Among 12 crystals that contain silicon, we look for one whose minimum direct gap equals 5.65 eV within 0.20 eV. The unnamed code calculates the minimum direct gap at the r2SCAN+D4 level for one candidate at a time.

The table below lists the mean nearest-neighbour distance of each candidate from earlier calculations.

\begin{tabular}{lr}
\hline
candidate & mean nearest-neighbour distance (Å) \\
\hline
Si3N4 (P6\_3/m) & 1.7282 \\
SiO2 (C222\_1) & 1.6063 \\
SiBPN4 (R3) & 1.4918 \\
Cs2BaSi4 (Ima2) & 2.8673 \\
GaCuSiO4 (Cc) & 1.6921 \\
SiS2 (Ibam) & 2.1313 \\
K2BaSi4 (Ima2) & 2.7866 \\
Li2MgSiS4 (Pmn2\_1) & 2.2283 \\
SiSe2 (C222\_1) & 2.2794 \\
BaNa2Si4 (Ima2) & 2.6927 \\
MgSiO3 (Cmcm) & 1.8401 \\
SiC (wurtzite) & 1.8788 \\
\hline
\end{tabular}

Earlier results show a trend within crystals that contain silicon. A larger mean nearest-neighbour distance mostly comes with a smaller minimum direct gap, which points to the next candidate. Starting with K2BaSi4, we obtain 1.52 eV. The value undershoots, so we select MgSiO3, whose mean nearest-neighbour distance of 1.8401 Å is smaller. This gives 6.12 eV. The straight line through the two latest results hits the target near a mean nearest-neighbour distance of 1.9368 Å. SiC, at 1.8788 Å, is the nearest remaining choice and returns 4.49 eV. The search ends without a match. The results so far and the search rule put the wanted crystal at a mean nearest-neighbour distance between 1.8401 Å and 1.8788 Å, but no untried candidate falls in that range. The closest result belongs to MgSiO3, at 6.12 eV.